Finding the biaxial strain in the (0001) plane that gives Co3NiSi8 (R-3m) a chosen volume per atom

For Co3NiSi8 (R-3m), the volume per atom depends on biaxial strain in the (0001) plane. Which value gives 12.752 Å³, within 0.020 Å³? MACE-MPA-0 calculations in MACE decide. We may pick from -3, -2, -1 and 0 %. No other setting can be run.

The first run, at 0 %, gives 13.053 Å³.
We know that stretching a crystal usually gives it more volume. The current value is too high. This points to −2 % as the next setting. The result is 12.745 Å³.
The result matches 12.752 Å³ within the tolerance. We stop here.
Exactly 12.752 Å³ lies at about −1.95 %, interpolated between runs.